The question here is which pressure brings the lattice parameter c of TaAl3 (I4/mmm) to 8.4064 Å, within 0.0100 Å. I ran PBEsol in the unnamed plane-wave code to find it. The available runs cover 0, 3, 6 and 9 GPa and nothing in between.

I start at 0 GPa and get 8.5028 Å. With the value too high, I used what is known from physics: pressure usually shortens the lattice parameters. That pointed me to 6 GPa, and the run gave 8.3851 Å. The runs at 0 GPa and 6 GPa bracket the target. Next is 3 GPa, between the two: 8.4402 Å. The search ends without a match. The target, 8.4064 Å, falls between the results for the neighbouring settings 3 GPa and 6 GPa, and neither of them is close enough. I list 6 GPa as the nearest, with 8.3851 Å. Interpolating linearly between the two, I would expect the target at about 4.8 GPa.